Calculations with PBE in the unnamed plane-wave code determine at which biaxial strain in the (001) plane the volume per atom of CoNi2B3 (Amm2) reaches 8.09 Å³ within 0.01 Å³. Computations were restricted to 0, +1, +2 and +3 %.

Starting at 0 %, the result is 7.99 Å³. +2 % is chosen next because the value is too low and stretching a crystal usually gives it more volume. It gives 8.19 Å³.

From a straight line through the last two results, the target lies at about +1.0 %. We run at +1 %, the nearest setting available, and obtain 8.09 Å³. This meets the target within tolerance, which ends the search.